The task is to find the biaxial strain in the (001) plane at which In2BiF (P4/nmm) has a density of 7.81 g/cm³, within 0.02 g/cm³. The calculations are carried out with LDA in SIESTA. Calculations are possible at -2.4, -1.6, -0.8 and 0 %, but not at any setting in between.

At 0 %, the first calculation gives 7.72 g/cm³. At this stage the value is too low. We know that stretching a crystal usually lowers its density, so we move to -0.8 % and obtain 7.81 g/cm³. This is within the tolerance, so the search stops here.